**Picking a crystal by its formation energy from crystals that contain cadmium**

Suppose we need a formation energy of -0.7213 eV/atom, within 0.0200 eV/atom, and have 16 crystals that contain cadmium to choose from. Using revPBE+D3(BJ) in CP2K 2026.2, we calculate the formation energy of one candidate after another.

We already have the mean atomic mass for all of them, as listed below.

```
candidate          mean atomic mass (u)
CdS (NiAs type)                      72
CdPbTeSe (P3m1)                     132
Cd2HgSe2S (I-4m2)                   103
Cd4SeS3 (P-43m)                      78
Cd4Te2SeS (Pm)                      102
MgCdTe2 (I-42d)                      98
Zn4CdSe4S (Imm2)                     72
Cd5Hg3Se4S4 (R3m)                   100
Cd2PbSe2S (I-4m2)                   104
CdHgTeSe (P3m1)                     130
Cd4Se3S (P-43m)                      90
Zn2Cd3SeS4 (R3m)                     68
Cd5TeSe4 (I-4m2)                    101
Zn3CdO4 (Pm)                         47
CdS (zinc blende)                    72
Cd4Te3Se (P-43m)                    114
```

Among crystals that contain cadmium, a higher mean atomic mass mostly goes with a higher formation energy, according to earlier results. This helps us choose. The calculation for Cd4SeS3, the first candidate, gives -0.6825 eV/atom. The result is above the target, so we move to a lower mean atomic mass. The crystal Zn4CdSe4S, at 72 u, gives -0.6573 eV/atom. This is a step in the wrong direction: Zn4CdSe4S breaks the rule of thumb. More than mean atomic mass matters here, and we keep looking. Since the value is too high, the next candidate has a lower mean atomic mass: Zn2Cd3SeS4 with 68 u, giving -0.7202 eV/atom. That matches -0.7213 eV/atom closely enough, and we have found our crystal.